The question was at which biaxial strain in the (0001) plane the mean nearest-neighbour distance of HfSeS (P-3m1) reached 2.593 Å, within 0.002 Å. It was answered with r2SCAN+rVV10 calculations in the unnamed plane-wave code. Runs were available for -1.5, 0, +1.5 and +3 %, and only for these.

The first run, at 0 %, gave 2.605 Å. It is known that stretching a crystal usually moves its atoms apart. With the value too high, -1.5 % was chosen next and gave 2.593 Å. Since this met the target within the tolerance, the search was complete after two runs.